The pressure at which the lattice parameter a of MnFe3CoNi3 (Pmm2) reaches 3.9584 Å within 0.0030 Å is sought. It is determined by PBEsol calculations with the unnamed code. The settings available for runs are limited to 0, 3, 6 and 9 GPa.

A first run is made at 0 GPa, giving 4.0079 Å. It is known that pressure usually shortens the lattice parameters. With the current value too high, 6 GPa was therefore chosen next, and 3.9725 Å was obtained. Linear estimation from the last two runs gives about 8.4 GPa. The run is made at 9 GPa, the closest available, with the result 3.9578 Å. Since the target is reached within the tolerance, the search is complete.